### MgZnSe2 (R3m): finding the biaxial strain in the (0001) plane that gives the wanted minimum direct gap

I wanted the biaxial strain in the (0001) plane at which MgZnSe2 (R3m) has a minimum direct gap of 1.534 eV, to within 0.008 eV. To find it, I ran PBEsol in FLEUR. All structures come from an earlier relaxation with LDA. The only settings available for runs are -0.75, 0, +0.75 and +1.5 %.

At +0.75 % the result is 1.632 eV.

The value is above the target. To see which direction lowers it, I ran -0.75 % next and got 1.697 eV.

Moving that way made it worse, so I went to the other side, to +1.5 %, and got 1.530 eV.

This meets the target of 1.534 eV within the tolerance, and I stopped after three runs.